The aim of this series of runs is to find the share of Pt replaced by Ir at which the density of states near the Fermi level of CoPt (P4/mmm) reaches 1.25 states/eV per atom, within 0.01 states/eV per atom. Each run is a PBEsol calculation in the unnamed plane-wave code. Because runs are possible only at 0, 6.25, 12.5 and 25 %, any setting outside this list lies beyond what the data set can address.

The search begins at 0 %, where the result is 1.17 states/eV per atom.

The search began at one end of the settings, where the result turned out too low. Only one direction was left open after that, and the following run, at 12.5 %, gave 1.25 states/eV per atom. As this lies within the tolerance of the target, the search ended at this point.